Goal: find the biaxial strain in the (10-10) plane at which the Poisson's ratio of SiC (wurtzite) is 0.1607, give or take 0.0010. The calculations are done with PBEsol in Quantum ESPRESSO. Only a fixed set of settings is available for runs, namely -1, -0.5, 0, +0.5 and +1 %.

The first result, at 0 %, is 0.1734.

The value is too high, but one run does not show the direction. We try -1 % next and get 0.1863.

A linear estimate from the last two runs gives about +0.98 %. The nearest setting we can use is +1 %, and it gives 0.1601.

This is close enough to the target of 0.1607, which ends the search after three runs.